The task is to find, among 14 crystals that contain titanium, a crystal whose maximum zone-centre phonon frequency without LO shift lies within 20.0 cm⁻¹ of 317.9 cm⁻¹. Candidates are calculated one after the other with PET-OMat-S in UPET.

Earlier calculations provide the bulk modulus for every candidate, as listed in the table.

| candidate | structure | bulk modulus (GPa) |
|---|---|---|
| Ti2TaVSi4 | Pmmm | 150.60 |
| TiTa8AlC6 | P-6m2 | 226.11 |
| Ti3PtSi3Ge | Pm | 123.78 |
| Ti5MoC6 | C2/m | 265.33 |
| Ti2TaW5 | I4/mmm | 222.50 |
| CaTi2S4 | Imma | 72.24 |
| HfTi2CN2 | P-3m1 | 246.94 |
| ZrTi2NbO8 | C222 | 173.91 |
| Ti3Ni2Mo | P4/mmm | 154.70 |
| Ti2ZnSi | Pmmm | 123.95 |
| TiTaSi2 | Pmc2_1 | 174.07 |
| Hf2TiTaN4 | Cmmm | 279.03 |
| TiNi6Ir2Si3 | Pm | 207.70 |
| SrTi2Si2 | P-3m1 | 56.89 |

In earlier results for crystals that contain titanium, a higher maximum zone-centre phonon frequency without LO shift is mostly found together with a higher bulk modulus. This helps in picking the next candidate. For the first candidate, Ti5MoC6, the calculated maximum zone-centre phonon frequency without LO shift is 710.8 cm⁻¹. The result lies above the target. The next candidate therefore has a lower bulk modulus: Ti3PtSi3Ge, at 123.78 GPa, which gives 374.0 cm⁻¹. With the value too high, a candidate with a lower bulk modulus follows. CaTi2S4, whose bulk modulus is 72.24 GPa, gives 384.9 cm⁻¹. With CaTi2S4, the result moved in the wrong direction, so the bulk modulus does not fully determine the outcome. The search continues from here. With the value too high, a candidate with a lower bulk modulus follows. SrTi2Si2, whose bulk modulus is 56.89 GPa, gives 317.1 cm⁻¹. This is the crystal sought, since its result meets the target of 317.9 cm⁻¹.